# A screen of crystals of space group Cm that contain sulfur by minimum direct gap

The question here is which of 14 crystals of space group Cm that contain sulfur reaches a minimum direct gap of 1.47 eV, give or take 0.02 eV. We calculated the minimum direct gap one candidate at a time, using GFN1-xTB in tblite 0.8.0. For each candidate, the volume per atom is known from previous calculations:

```
candidate   volume per atom (Å³)
W2Mo2Se7S                   19.1
W3MoSe5S3                   18.3
W2Mo2Se3S5                  18.0
WMoS4                       17.2
W4TeS7                      17.4
W3MoSe3S5                   17.8
W2Se3S                      18.2
WMoSe3S                     18.6
W4SeS7                      17.3
W4Se7S                      18.6
ZrSeS                       25.3
Mo4Se5S3                    19.2
WMo4S10                     17.5
W2MoSe2S4                   17.7
```

Previous results for crystals of space group Cm that contain sulfur suggest that the volume per atom and the minimum direct gap tend to move in opposite directions: a larger volume per atom mostly means a smaller minimum direct gap. We let this guide our choice.

The first candidate is W3MoSe5S3, and its minimum direct gap comes out as 1.61 eV. Since this is too high, the next candidate should have a larger volume per atom. We chose W2Mo2Se7S (19.1 Å³) and got 1.42 eV. The result is too low. WMoSe3S, with a volume per atom of 18.6 Å³, is a candidate with a smaller volume per atom, and it gives 1.48 eV. So this is the crystal we were looking for.